Finding the shear strain between [1-100] and [11-20] that gives Cu5W (P6_322) a set mean nearest-neighbour distance

Using PBEsol in VASP 6.6.1, we searched for the shear strain between [1-100] and [11-20] giving a mean nearest-neighbour distance of 2.56 Å for Cu5W (P6_322), to within 0.01 Å. Runs were possible only at 0, +1.8, +3.6 and +5.4 %.

At +1.8 %, the first result was 2.54 Å. Too low, with no direction known from one run: the next run was at +3.6 % and gave 2.52 Å.

A straight line through the last two runs reached the target at about 0.0 %. The nearest available setting was 0 %, which gave 2.56 Å. The value was within the tolerance, which ended the search.